The task is to find the biaxial strain in the (0001) plane at which GaIn3Se3S (P3m1) has a density of 5.25 g/cm³, within 0.02 g/cm³. I use PBE+D3(BJ) in VASP for the calculations. Keep in mind that the calculations cover just -1.2, 0, +1.2 and +2.4 %. Values in between were not computed.

I begin with 0 %, which yields 5.19 g/cm³. The value so far is too low. Since stretching a crystal usually lowers its density, I know which side to search on, and I try -1.2 % next. It gives 5.28 g/cm³. The search ends without a match. The target of 5.25 g/cm³ lies between the results for -1.2 % and 0 %, which are neighbours, yet both miss the tolerance. I report -1.2 % as the closest, with 5.28 g/cm³. Interpolating linearly between the two gives about -0.8 %.